## A target elastic constant C44 among crystals of four elements

The task: find one of 13 crystals of four elements whose elastic constant C44 is 58.57 GPa, within 2.00 GPa. We calculate candidates one by one with SevenNet-0 in SevenNet 0.13.0. Earlier work gives us the mean nearest-neighbour distance for all candidates. The table collects them.

| candidate | structure | mean nearest-neighbour distance (Å) |
|---|---|---|
| LiMg2Cd3O8 | R3m | 2.086 |
| LiGaSn2O6 | R3 | 2.026 |
| Ba2TaSnO6 | P4/mmm | 2.235 |
| CsInPb2F6 | R3 | 2.496 |
| BaAl2AuGe | I4mm | 2.759 |
| MnFeNi9Pt | P4mm | 2.485 |
| Zr4HfC2O3 | R-3m | 2.285 |
| La6MgInC2 | P4/mmm | 2.843 |
| SrCaV2O6 | P4/mmm | 2.084 |
| CoNiCuRu | I-4m2 | 2.559 |
| La2Co3AuSi4 | P-4m2 | 2.538 |
| Al2In4Sb5P | P3m1 | 2.723 |
| In5SbAs2P2 | R3m | 2.638 |

For crystals of four elements, earlier results link the two properties: when the mean nearest-neighbour distance is larger, the elastic constant C44 is mostly lower. We choose candidates with this in mind.

First we calculate Al2In4Sb5P. We get 12.62 GPa.

This is too low. So we pick a crystal with a smaller mean nearest-neighbour distance: Ba2TaSnO6, with 2.235 Å. It gives 59.84 GPa.

The answer is Ba2TaSnO6. It gives 59.84 GPa, after two runs in total.